We seek the pressure at which Sr2HfSnO6 (P4/m) has a minimum direct gap of 5.92 eV, to within 0.03 eV, and we use mBJ in VASP 6.6.1 to find it. The crystal structures used here come from an earlier relaxation with PBEsol. The setting must come from the list 0, 4, 8 and 12 GPa, as these are the only values at which a run is possible.

A first calculation at 0 GPa returns 5.45 eV.

An extreme setting starts the search, and its result falls short of the target. This leaves candidates on one side only. Among them, 8 GPa comes next and gives 5.92 eV.

The result is close enough to the target of 5.92 eV, so no further run is needed.